Which crystal, of 11 crystals that contain nitrogen, reaches a minimum direct gap of 4.90 eV, within 0.20 eV? Candidates are calculated singly with PBEsol in the unnamed plane-wave code. The table lists the volume per atom of each candidate, taken from earlier calculations.

| candidate | structure | volume per atom (Å³) |
|---|---|---|
| RbVN2 | I-42d | 16.8 |
| BN | Pm-3n | 7.2 |
| AlN | rock salt | 8.3 |
| Be3N2 | P6_3/mmc | 6.8 |
| Si3N4 | P6_3/m | 10.5 |
| GaN | NiAs type | 9.6 |
| Cu3N | Pm-3m | 13.3 |
| Si3N4 | Fd-3m | 8.3 |
| AlN | wurtzite | 10.5 |
| GaN | P6_422 | 10.4 |
| BN | P4_2/mnm | 6.1 |

The choice is guided by earlier results for crystals that contain nitrogen: where the volume per atom is larger, the minimum direct gap is mostly smaller.

The search starts with Cu3N, which gives 0.55 eV. The last result is too low. A smaller volume per atom points to BN (P4_2/mnm) (6.1 Å³), which gives 5.73 eV. The last two results, joined by a straight line, reach the target at a volume per atom of about 7.3 Å³. Of those left, BN (Pm-3n) (7.2 Å³) is closest. It gives 4.82 eV. BN (Pm-3n) meets the target with 4.82 eV, after three runs.